Which of 11 point defects in crystals that contain nitrogen has a maximum gap near the Fermi level of 0.61 eV, within 0.08 eV? To find out, the maximum gap near the Fermi level is calculated for one candidate at a time with PBEsol in VASP 6.6.1.

The table below lists, for each candidate, the distance to the site's neighbours obtained in earlier calculations.

```
candidate   crystal structure                                                             defect  mean distance to neighbours (Å)
Sc2AlN3                 P-3m1                                          O-doped, cell of 24 atoms                            2.204
YSc2In3N6                P3m1                                          C-doped, cell of 36 atoms                            2.338
InAlN2                   P3m1                                         Cd-doped, cell of 32 atoms                            2.211
NaNO2                    Imm2                                         Se-doped, cell of 32 atoms                            1.699
Al3InB2N6                  P1                                                            5.56% O                            1.633
ScAlGaN3                 I4mm  Sn-doped, −2% biaxial strain in the (001) plane, cell of 30 atoms                            2.185
Al3B5N8                    Cm                                         Zn-doped, cell of 32 atoms                            1.896
Sc3InN4                  R-3m                                         Ge-doped, cell of 32 atoms                            2.134
YSc3In3N7                 R3m                                                            14.3% O                            2.528
Si2Ge3SnN8                R3m                                         Al-doped, cell of 28 atoms                            2.011
LiZnN            half-Heusler                                         Mg-doped, cell of 48 atoms                            2.102
```

In earlier results for point defects in crystals that contain nitrogen, a larger distance to the site's neighbours has mostly been accompanied by a smaller maximum gap near the Fermi level. We use this trend to decide which of the candidates to examine.

We start with Sn-doped ScAlGaN3, for which the calculation gives 0.81 eV. That result is too high, so a crystal with a larger distance to the site's neighbours comes next: Cd-doped InAlN2, whose distance to the site's neighbours is 2.211 Å. It gives 0.64 eV. With that, the search is over, since this crystal matches the target within the tolerance after two runs.